Calculations with HSE06 in the unnamed code are performed on one candidate at a time to find which of 12 crystals of space group P3m1 has a band gap of 2.253 eV, within 0.200 eV. The calculations were carried out on structures that had already been relaxed with PBEsol.

The following table gives the mean atomic mass of every candidate, which is known in advance.

```
candidate	mean atomic mass (u)
Al2BN3	17.8
LaY3O6	50.2
LaLu3O6	76.0
Hg2TeSe	151.9
Cd4Hg2Te3Se3	122.5
Ga2In4Sb5P	103.2
TiSi3O8	21.7
ScAlIn4N6	51.3
HfSi3O8	32.6
ZrSi3O8	25.3
CaZnO2	34.4
MgCdSe2	73.7
```

For crystals of space group P3m1, it is known from earlier results that the band gap is mostly smaller where the mean atomic mass is higher. This relation served as a guide in the search. The first candidate is TiSi3O8, for which a band gap of 6.077 eV is obtained. The value is too high, and MgCdSe2, having a higher mean atomic mass of 73.7 u, is therefore examined. It gives 2.379 eV. This crystal is therefore the one that was sought, and the search was concluded after two runs.